Which biaxial strain in the (0001) plane gives Al5As4P (R3m) a strain normal to the plane of 0.6 %, to within 0.1 %? Runs with PBEsol in VASP 6.6.1 settle the question. For this task, you pick your runs from -1, -0.5, +0.5 and +1 % and from nothing else.

You start at −0.5 % and obtain 0.3 %.

So far the result is too low. We know that a crystal that is stretched in a plane usually gets thinner across it. This tells us which side to search, and the next run uses −1 %, which gives 0.6 %. The value is within the tolerance, and the search ends after two runs.